**Selection among crystals that contain indium by effective electron mass**

To identify which of 14 crystals that contain indium has an effective electron mass of 0.389 mₑ within 0.030 mₑ, we compute the effective electron mass of individual candidates sequentially with PBEsol in GPAW.

The band gap of each candidate, known from earlier calculations, is listed below.

```
candidate	structure	band gap (eV)
In4SeS3	Pm	0.662
MgIn2S4	spinel	1.740
AlIn3P4	P-43m	1.208
In4AsP3	Amm2	0.300
Al3GaIn4As8	I-4m2	0.381
NbInSiGeO8	I-4m2	2.902
GaIn3S4	Pm	1.082
SrLiAlIn2P4	P-42m	0.643
InAlN2	Pmn2_1	1.055
InCdSbS4	I-4	0.825
InPS4	I-4	2.251
Y2InCu3O6	C2/m	1.881
Li2GaInS4	I-42m	1.984
InAg7S4	C2/m	0.526
```

The choice of the next candidate is informed by earlier results for crystals that contain indium, in which the effective electron mass tends to be larger where the band gap is larger.

1. The initial candidate, Al3GaIn4As8, returns an effective electron mass of 0.035 mₑ.
2. This result is too low, so a crystal with a larger band gap is chosen next: AlIn3P4, with a band gap of 1.208 eV. It gives 0.108 mₑ.
3. The value lies below the target. The next candidate, Y2InCu3O6, has a larger band gap of 1.881 eV and gives 0.738 mₑ.
4. From a straight line through the last two results, a band gap of about 1.508 eV is expected to meet the target. The remaining candidate nearest to this is MgIn2S4, at 1.740 eV, giving 0.382 mₑ.

This crystal is therefore the one sought, and the search ends after four runs.